The task is to find the biaxial strain in its plane at which LaBiS2O (single layer) has an electron affinity of 4.333 eV, to within 0.005 eV. Each run uses RPBE in PySCF. All calculations start from structures that had been relaxed with PBE. Runs can only be done at 0, +1, +2 and +3 %. Nothing in between is available.

A first run at +2 % gives a value of 4.370 eV. The first value lies above the target. Which way to move is not yet known, so a second run follows at 0 %, with 4.287 eV.

A straight line through the last two runs reaches the target at about +1.1 %. The nearest available setting is +1 %, which gives 4.336 eV. That is close enough to the target of 4.333 eV, so the search stops here after three runs.